### Which biaxial strain in the (001) plane gives InSb (rock salt) the right maximum zone-centre phonon frequency without LO shift

So, for InSb (rock salt): which biaxial strain in the (001) plane brings its maximum zone-centre phonon frequency without LO shift to 122.4 cm⁻¹, to within 0.7 cm⁻¹? We'll work it out with LDA, using CP2K 2026.2. We can only run it at 0, +0.5, +1 and +1.5 %, so those are the settings to pick from.

The first run, at +0.5 %, gives 113.3 cm⁻¹. That's too low, and from one run we can't tell which way to go, so we try +1.5 %. It gives 122.3 cm⁻¹. That lands inside the tolerance around the target of 122.4 cm⁻¹, so we stop.